## Pressure as a control parameter for the Fermi velocity of TaN (rock salt)

Calculations with PBEsol in VASP are used to locate the pressure at which TaN (rock salt) has a Fermi velocity of 10.163 ×10⁵ m/s, within 0.010 ×10⁵ m/s. Calculations are available only at 0, 2.5, 5 and 7.5 GPa.

Beginning at 0 GPa, the calculation returns 9.952 ×10⁵ m/s. A value that is too low at the extreme setting of the range leaves only one direction open. The search continued with 5 GPa and obtained 10.090 ×10⁵ m/s. A straight line through the previous two results crosses the target at about 7.6 GPa. Taking the nearest available setting, 7.5 GPa, yields 10.157 ×10⁵ m/s. The result is close enough to 10.163 ×10⁵ m/s to lie within the tolerance, so the search stops here.

Every run mentioned above appears in the following table, ordered as the runs were carried out.

```
pressure (GPa),mean Fermi velocity (×10⁵ m/s)
0,9.952
5,10.090
7.5,10.157
```